In this example, the question is which of 12 crystals of three elements has a maximum zone-centre phonon frequency without LO shift of 374.4 cm⁻¹, within 10.0 cm⁻¹. We calculate the maximum zone-centre phonon frequency without LO shift for one candidate at a time, using PBE in GPAW 26.7.0. To guide the choice, the table below gives the known mean atomic mass for every candidate.

```
candidate	mean atomic mass (u)
Zn2TeSe (P3m1)	84.3
SrAuSi3 (I4mm)	73.8
Cs2ClF (R-3m)	80.1
AlCoCu (half-Heusler)	49.8
Cd2AgAu (Heusler)	132.4
AlNiCu (half-Heusler)	49.7
NbSiAs (P4/nmm)	65.3
SnPbTe2 (R-3m)	145.3
CaAgAs (P-62m)	74.3
Li3SI (R3)	36.0
Li2LaAl (Heusler)	44.9
Ta2VC3 (P-3m1)	74.8
```

Here a trend helps: among crystals of three elements, a higher mean atomic mass mostly goes with a lower maximum zone-centre phonon frequency without LO shift, according to earlier results. This guides which candidate to try next. Starting with SnPbTe2, the calculation yields 104.3 cm⁻¹. This is too low, so a crystal with a lower mean atomic mass is taken next: Zn2TeSe, with 84.3 u. It gives 198.4 cm⁻¹. Because the result is too low, we choose Li2LaAl, whose mean atomic mass of 44.9 u is lower. Its result is 323.4 cm⁻¹. That falls short, so the next candidate is Li3SI, with a lower mean atomic mass of 36.0 u. Its result is 477.7 cm⁻¹. So far the search has not found a match. From the results and the rule that guided the search, the crystal we want should have a mean atomic mass between 36.0 u and 44.9 u, yet none of the remaining candidates falls in that range. The closest result came from Li2LaAl, with 323.4 cm⁻¹.